Selecting crystals of three elements by their mean nearest-neighbour distance

Among 15 crystals of three elements, we searched for one with a mean nearest-neighbour distance of 2.66 Å to within 0.03 Å. Each candidate was calculated in turn with r2SCAN as implemented in the unnamed code. For all candidates, the mean atomic mass is known in advance, as listed below.

| candidate | mean atomic mass (u) |
|---|---|
| Ga4P3N (P-4m2) | 48.2 |
| LiTiSe2 (P-3m1) | 53.2 |
| CaNi2Ge2 (I4/mmm) | 60.5 |
| HfAgS2 (R3m) | 87.6 |
| NaCrS2 (R-3m) | 34.8 |
| NbVO4 (Pmma) | 34.6 |
| HfTaN2 (P-6m2) | 96.9 |
| LuVMo2 (P2/m) | 104.5 |
| Al2In3N5 (I-4m2) | 46.8 |
| Co3Ru2Si10 (R-3m) | 44.0 |
| SrCu2O2 (I4_1/amd) | 49.3 |
| PdSiGe (I-4m2) | 69.0 |
| HgCdTe2 (Pmc2_1) | 142.1 |
| Ta2CoCu (P4/mmm) | 121.1 |
| LiAgS (I4/mmm) | 49.0 |

For crystals of three elements, earlier results indicate that the mean nearest-neighbour distance is mostly larger where the mean atomic mass is higher. The choice of candidates follows this trend. We started with NbVO4, which gave 1.88 Å. The value was too low. The next candidate, Ta2CoCu, has a higher mean atomic mass of 121.1 u, and it gave 2.71 Å. The last two results define a straight line that reaches the target at a mean atomic mass of about 115.9 u. The nearest remaining candidate, LuVMo2 with 104.5 u, gave 2.66 Å. It is therefore the crystal that was looked for. The search required three runs.